**Finding the thickness of a film with (001) faces that gives Ca2Sn (Pnma) a chosen work function**

At which thickness of a film with (001) faces does the work function of Ca2Sn (Pnma) reach 3.22 eV, within 0.05 eV? Calculations with rev-vdW-DF2 in CP2K 2026.2 answer this. The crystal structures had been relaxed with PBE before these calculations. For this question the available settings are 4.8, 9.6, 14.4 and 19.2 Å. No other values can be computed.

Starting at 4.8 Å, the calculation gives 2.36 eV.

A result below the target from the first run, made at an extreme setting, leaves only one side of the range to explore. The search therefore moves to 14.4 Å, where the value is 3.35 eV.

The target falls between the values at 4.8 Å and 14.4 Å. A run at 9.6 Å, between the two, gives 3.23 eV.

The target, 3.22 eV, is reached within the tolerance, so the search ends.